**Finding a crystal with a chosen maximum gap near the Fermi level among arsenic-doped crystals**

Among 9 arsenic-doped crystals, one is sought whose maximum gap near the Fermi level is 2.8 eV within 0.1 eV. Calculations with r2SCAN+rVV10 in the unnamed plane-wave code are run on one candidate after another.

For reference, the table below gives the distance to the site's neighbours of the candidates, taken from earlier calculations.

| candidate | crystal structure | defect | mean distance to neighbours (Å) |
|---|---|---|---|
| MgO | rock salt | As-doped, cell of 54 atoms | 2.26 |
| GaCuSe2 | I-42d | As-doped, cell of 32 atoms | 2.60 |
| AlGaCu2Se4 | I-4 | As-doped, cell of 32 atoms | 2.36 |
| ZnAlNO | Pmc2_1 | As-doped, cell of 32 atoms | 2.31 |
| W2TeSe3 | P3m1 | As-doped, cell of 24 atoms | 2.54 |
| WMoS4 | P-6m2 | As-doped, cell of 24 atoms | 2.53 |
| LaAlO3 | R-3c | As-doped, cell of 40 atoms | 2.06 |
| GaAlSb2 | I-42d | As-doped, cell of 32 atoms | 2.51 |
| HfSnSe2S2 | P3m1 | As-doped, cell of 24 atoms | 2.71 |

In earlier results for arsenic-doped crystals, the maximum gap near the Fermi level was mostly smaller where the distance to the site's neighbours was larger. This helps decide which candidate to try.

Candidate one is As-doped AlGaCu2Se4, which gives 1.0 eV.

The last result sits below the target. Next comes As-doped LaAlO3, with its smaller distance to the site's neighbours of 2.06 Å, and it gives 2.7 eV.

This is the one. No further candidates are needed.